Question: at which biaxial strain in the (0001) plane does the minimum direct gap of Hg3SO6 (P3_121) reach 0.99 eV, within 0.03 eV? Answered by calculations with rev-vdW-DF2 in VASP. Given: calculations can be carried out at -1.2, 0, +1.2 and +2.4 % and at no intermediate or further setting.

First run, at +2.4 %: 0.39 eV. The starting setting was at one end of the range, and it fell short. Hence only settings on the opposite side are left, and +1.2 % is tried next, giving 0.60 eV.

The last two runs, joined by a straight line, put the target near −1.0 %. Run at −1.2 %, the closest available: 1.00 eV. This is within the tolerance, and the search ends.